### Dependence of the transverse strain of ZrCu2P2 (P-3m1) on strain along [0001] under uniaxial stress

We sought the strain along [0001] under uniaxial stress at which the transverse strain of ZrCu2P2 (P-3m1) reaches 0.3 % within 0.1 %, using PET-OMAD-S calculations in UPET. Calculations are available only at the following settings: -2.4, -1.2, +1.2 and +2.4 %.

We began at +2.4 %, which yields −0.6 %. Because a crystal that is stretched in one direction usually shrinks across it, a value that is too low indicates on which side the target lies. The next run was therefore made at +1.2 % and yielded −0.3 %. Drawing a straight line through the two most recent runs gives an estimate of about −1.2 %. The nearest setting available is −1.2 %, which yields 0.3 %. This agrees with the target of 0.3 % within the tolerance, and the search ends after three runs.